To find the biaxial strain in the (0001) plane at which the effective electron mass of ZrS2 (CdI2 type) is 0.540 mₑ, within 0.004 mₑ, I ran a series of calculations with PBE+D3(BJ) in GPAW. The settings open to us are -1.5, -1, -0.5 and 0 %, and no other values can be run.

To begin with I tried 0 %, which gave 0.572 mₑ. With the first run at the very end of the range and its value too high, there was just one direction left to go. −0.5 % came next and gave 0.542 mₑ. Since this lies within the tolerance, the search was complete after two runs.